**The minimum direct gap of crystals of four elements: selection of a crystal with the wanted value**

Among 12 crystals of four elements, one with a minimum direct gap of 0.924 eV within 0.060 eV is searched for. Each candidate is calculated in turn with rVV10 using VASP 6.6.1.

The candidates are listed with their known mean atomic mass.

```
candidate   structure  mean atomic mass (u)
RuC3Br2O3        C2/m                    38
ScInGeS4          R3m                    52
BaMoGeO6         P312                    45
ZnGeSn2O4      P4/nmm                    55
LuPbAsI2        P-6m2                   142
Ge2SnPbSe4         Pm                    98
TaPb2BiO6        Pmm2                    90
LuGaIn2O6       P-6m2                    57
SrPbPCl          Pmm2                    90
H2C4NO         P2_1/c                    10
GeSnBi4Te8       C2/m                   146
PtSn2Se3S3         Cm                    85
```

Among crystals of four elements, a higher mean atomic mass has mostly been found together with a smaller minimum direct gap in earlier calculations, and the search is guided accordingly.

H2C4NO is calculated first, giving 2.981 eV. Too high. A higher mean atomic mass is chosen next, that of LuPbAsI2 (142 u), which yields 0.797 eV. This is too low, so a crystal with a lower mean atomic mass is taken next: Ge2SnPbSe4, with 98 u. It gives 0.621 eV. The value for Ge2SnPbSe4 departs from the target despite the rule of thumb, indicating that the mean atomic mass is not decisive by itself. The search proceeds. Since the value is too low, PtSn2Se3S3 is calculated next for its lower mean atomic mass of 85 u. The result is 0.928 eV. The search among the crystals ends here, since this one fulfils the condition.